Calculations with optB88-vdW in CP2K are used to find the strain along [11-20] under uniaxial stress at which Al2SbAs (R3m) has a volume per atom of 27.027 Å³. A deviation of up to 0.030 Å³ is accepted. The search is limited to the settings -2, -1, 0, +1 and +2 %, since runs are possible there and nowhere else.

Starting at +2 %, the calculation gives 27.156 Å³. The current result is too high, and stretching a crystal usually gives it more volume. The search therefore continues with 0 %, which gives 26.869 Å³. Drawing a straight line through the last two results puts the target near +1.1 %. The next run is at +1 %, the nearest setting available, and gives 27.014 Å³. That lies within the tolerance around the target of 27.027 Å³. The search stops here.